### Matching a required lattice parameter a within a set of crystals of space group P3m1 that contain nitrogen

Using PBE+D3(BJ) in Quantum ESPRESSO 7.5, calculate the lattice parameter a of 9 crystals of space group P3m1 that contain nitrogen one by one until one comes to 2.570 Å within 0.009 Å. Known mean atomic mass for all candidates:

| candidate | mean atomic mass (u) |
|---|---|
| B5Sb3N8 | 33.21 |
| AlB3SbN3 | 27.90 |
| Al2B4AsN5 | 20.18 |
| Al2B4As3N3 | 30.33 |
| AlB3PN3 | 16.55 |
| Ga2B4AsN5 | 27.30 |
| Al2B4PN5 | 16.52 |
| In2B4AsN5 | 34.82 |
| GaSbN2 | 54.87 |

For crystals of space group P3m1 that contain nitrogen, a higher mean atomic mass has mostly gone with a larger lattice parameter a in earlier results. This guides the choice here.

The first crystal calculated is In2B4AsN5, giving 2.634 Å. Going to a lower mean atomic mass because the value is too high: Al2B4As3N3, mean atomic mass 30.33 u, result 2.804 Å. The result for Al2B4As3N3 runs counter to the rule and away from the target, which shows the mean atomic mass is not all that matters. The search goes on. Result above target. Next candidate AlB3PN3, whose mean atomic mass of 16.55 u is lower. It gives 2.568 Å. Match found: this is the crystal that was looked for. Search closed.